## ZrNiSn (half-Heusler): the share of Ni replaced by Pd required for a given lattice parameter a

What share of Ni replaced by Pd brings the lattice parameter a of ZrNiSn (half-Heusler) to 6.1344 Å, within 0.0100 Å? This was settled by calculations with PET-OMat-S, using UPET. Only 0, 25, 50, 75 and 100 % are available as settings for these runs.

A value of 6.2076 Å was obtained from the first run, at 25 %. Too high a value was obtained, and one run does not show which way to go. A second run at 50 % gave 6.2707 Å. The last step went the wrong way, so 0 %, on the other side, was run next. It gave 6.1368 Å. The target of 6.1344 Å is met within the tolerance, so no further runs were needed.